At which strain along the line at right angles to a shortest lattice vector under uniaxial stress does SnO2 (single layer) have an ionisation energy of 8.27 eV, within 0.01 eV? We answer this question with PBE calculations in VASP. Our runs are limited to the settings -1, 0, +1 and +2 %.

At 0 %, our first run yields 8.36 eV. Because the result is too high and one run gives no direction, we add a run at −1 %, which yields 8.38 eV. We reverse the direction and run at +1 %, on the other side, which gives 8.31 eV. From a linear estimate based on the last two runs, we expect the target near +2.1 %. We run at +2 %, the closest available setting, and obtain 8.27 eV. The result falls within the tolerance, so no further run is needed.

Here are all the runs described above, listed from first to last:

```
strain (%)  ionisation energy (eV)
0                             8.36
−1                            8.38
1                             8.31
2                             8.27
```